Crystals that contain magnesium: screening by mean nearest-neighbour distance

Among 12 crystals that contain magnesium, one with a mean nearest-neighbour distance of 2.4155 Å within 0.0300 Å is sought. revPBE calculations in GPAW treat one candidate at a time.

For every candidate the mean atomic mass is available beforehand:

```
candidate,structure,mean atomic mass (u)
MgSe,rock salt,51.6
MgO,wurtzite,20.2
MgZn2SeS2,P3m1,49.7
MgPbSeS,R3m,85.6
NaLiMg2Pd2H6,P-3m1,24.8
MgBe2As2,P-3m1,38.4
MgBe2P2,P-3m1,20.9
MgZnO2,R3m,30.4
Mg4GeSn,P4/mmm,48.1
MgAl2C2,P-3m1,20.5
Mg4SiGe,P4/mmm,33.0
LiMgP,half-Heusler,20.7
```

Within crystals that contain magnesium, earlier data link a higher mean atomic mass with a larger mean nearest-neighbour distance in most cases. This guides the choice, and the rule is not applied beyond crystals that contain magnesium.

A first calculation for MgBe2P2 yields 2.3188 Å. This is too low, so a crystal with a higher mean atomic mass is next: NaLiMg2Pd2H6, with 24.8 u. It gives 1.8784 Å. NaLiMg2Pd2H6 goes against the expected trend and lands further from the target. The mean atomic mass alone does not decide, and the search goes on. The next candidate, MgSe, has a higher mean atomic mass of 51.6 u and gives 2.7727 Å. Linear estimate: a mean atomic mass of about 40.9 u. The nearest remaining candidate, MgBe2As2 (38.4 u), gives 2.4168 Å. This matches the target of 2.4155 Å within the tolerance, so the crystal is the one looked for.